The task is to find, among 10 crystals that contain strontium, one whose band gap equals 2.14 eV within 0.07 eV. Each candidate is calculated in turn with SIESTA 5.4.2 at the PBE+U level. The crystal structures were relaxed beforehand with PBEsol.

Each candidate is listed with its mean atomic mass, which is known beforehand.

```
candidate	structure	mean atomic mass (u)
Sr2HfSnO6	P4/m	56.84
Sr2HfTiO6	Pmm2	49.76
BaSrHf2O6	Imm2	67.79
BaSrZr2O6	I-42m	50.34
Sr2ZrTiO6	I4/m	41.03
BaSrHf2O6	I-42m	67.79
Sr2NiMoO6	Fm-3m	42.59
SrTiO3	cubic perovskite	36.70
BaSrTi2O6	P4/mmm	41.67
BaSrZr2O6	Amm2	50.34
```

The choice is guided by earlier results for crystals that contain strontium, in which the band gap is mostly larger where the mean atomic mass is higher.

1. The first candidate is Sr2ZrTiO6, and its band gap comes out as 2.98 eV.
2. Since the result is too high, a lower mean atomic mass is required. The candidate SrTiO3 (36.70 u) gives 2.18 eV.

The search is ended here, since this crystal is the one sought. It was found after two runs.